To find the biaxial strain in the (0001) plane that brings the electronic permittivity of Cs3Sb2I9 (P-3m1) to 5.031 within 0.010, runs with PBE in VASP are made at several settings. Runs could be performed at 0, +0.8, +1.6 and +2.4 % and at no other settings.

A first calculation at +1.6 % gives 5.001. Too low as it stands, the result leaves the direction open, so the next run is placed at +0.8 %. It gives 5.068. For the neighbouring settings +0.8 % and +1.6 %, the results fall on either side of 5.031 and both lie outside the tolerance. +1.6 % is the closer, with 5.001. A straight line between the two results meets the target at about +1.24 %.